We look for the share of B replaced by Al that brings the lattice parameter c of BN (wurtzite) to 4.757 Å within 0.040 Å, calculating with PBE in the unnamed code. Calculations are available only at the following settings: 0, 16.7, 66.7, 83.3 and 100 %.

At 66.7 %, the starting point, the calculation gives 4.680 Å.

The value is too low so far. To learn how it responds, the next run is at 100 %, giving 5.018 Å.

The runs at 66.7 % and 100 % fall on either side of the target, so we try 83.3 % between them and obtain 4.864 Å.

The search ends without a match. Between 66.7 % and 83.3 % there is no further setting, and the target of 4.757 Å lies between their results. Neither is close enough. The nearer result belongs to 66.7 %, namely 4.680 Å. Interpolating linearly, the target would be reached at about 74 %.

All runs of this procedure are summarised in the following table, in chronological order.

```
share replaced (%)	c (Å)
66.7	4.680
100	5.018
83.3	4.864
```